At which biaxial strain in the (001) plane does the volume per atom of SiC (zinc blende) come to 10.323 Å³, within 0.020 Å³? Calculations with PBE+D3 in GPAW are used to answer this. Calculations are available only at the following settings: -3, -2, -1 and 0 %.

Starting at -2 %, the result is 10.190 Å³.

The next run uses 0 % and gives 10.472 Å³. This choice follows from the value so far being too low, since stretching a crystal usually gives it more volume.

A straight line through the last two runs reaches the target at about -1.1 %. The nearest available setting is -1 %, which gives 10.332 Å³.

As this falls within the tolerance, the search is complete.